The aim was a volume per atom of 10.975 Å³ for LiMnPO4 (Pnma), within 0.040 Å³, by varying the biaxial strain in the (001) plane. Calculations used PET-OMat-S in UPET. Only -2.4, -1.2, 0, +1.2 and +2.4 % are available as settings for the runs.

The run at +1.2 % gives 11.344 Å³. The current result is too high. Because stretching a crystal usually gives it more volume, the search moved to 0 %, which gave 11.153 Å³. A straight line through the last two runs reaches the target at about -1.1 %. The nearest available setting is -1.2 %, which gives 10.964 Å³. The result is close enough to 10.975 Å³, so no further runs were needed.